For Ni3Pd (Cmmm), which biaxial strain in the (100) plane gives a volume per atom of 11.172 Å³? A result within 0.020 Å³ counts. We find out with PBEsol in the unnamed plane-wave code. Keep the available settings in mind. They are -3.6, -2.4, -1.2 and 0 %, and nothing in between.

First run: at 0 %, we get 11.583 Å³.
The last value was too high. Since stretching a crystal usually gives it more volume, the right move is toward -1.2 %. The result there is 11.421 Å³.
Using a straight line through the last two runs, we expect the target near -3.0 %. The closest setting is -3.6 %, and it gives 11.178 Å³.
That falls within the tolerance. We are done after three runs.